What biaxial strain in the (001) plane gives NaZnSb (P4/nmm) a density of 4.980 g/cm³, within 0.010 g/cm³? PBEsol calculations in Quantum ESPRESSO 7.5 provide the answer. The choice is limited to -2, -1, 0, +1 and +2 %, since runs are possible only there.

A first run at 0 % yields 4.924 g/cm³. So far the result is too low, and stretching a crystal usually lowers its density. The search therefore continues with -1 %, giving 4.980 g/cm³. The result is within the tolerance, and no further run is needed.